# Band gap across crystals of two elements

There are 15 crystals of two elements to choose from. We want one whose band gap is 1.743 eV, to within 0.300 eV. The band gap is calculated for each candidate in turn, with VASP 6.6.1 at the mBJ level. The crystal structures were relaxed beforehand with LDA.

We list the mean atomic mass of each candidate, which is already known.

| candidate | mean atomic mass (u) |
|---|---|
| WSn2 (P6_222) | 140 |
| SnO2 (P4_2/nmc) | 50 |
| SiGe9 (Cm) | 68 |
| InSb (wurtzite) | 118 |
| Al2O3 (R3m) | 20 |
| Al2Te3 (Cc) | 87 |
| SiO2 (Fd-3m) | 20 |
| TiO2 (I4_1/amd) | 27 |
| Sn3N4 (P31c) | 59 |
| Al2O3 (C2/m) | 20 |
| GeO2 (P3_221) | 35 |
| GeTe2 (P3_221) | 109 |
| GeO2 (rutile) | 35 |
| Si7Ge (R3m) | 34 |
| MoSn2 (P6_222) | 111 |

For crystals of two elements, earlier results link mean atomic mass and band gap. As the mean atomic mass rises, the band gap usually falls. The choice follows that link.

First up is MoSn2, with a band gap of 0.374 eV. Below target. The next choice is GeTe2, with a lower mean atomic mass of 109 u. Its result is 0.000 eV. The rule of thumb fails for GeTe2. Its result moved away from the target, so the mean atomic mass is not the whole story. Since the value is too low, we look for a lower mean atomic mass. Al2Te3 has 87 u. It gives 1.645 eV. The result is close enough to the target. So this crystal is the one we wanted.